At what biaxial strain in the (0001) plane does the density of Ta3Nb5N8 (P3m1) reach 10.361 g/cm³, within 0.050 g/cm³? We answer this with PBEsol calculations in VASP. Runs are limited to -3, -1.5, 0, +1.5 and +3 %, and no intermediate settings are available.

Starting at 0 %, we obtain 10.910 g/cm³. So far the value is too high. It is known that stretching a crystal usually lowers its density. The search therefore moves to +1.5 %, which gives 10.646 g/cm³. From the last two runs, a linear estimate puts the target at roughly +3.1 %. The run at +3 %, the nearest available setting, gives 10.387 g/cm³. This lies within the tolerance, and the search is complete after three runs in total.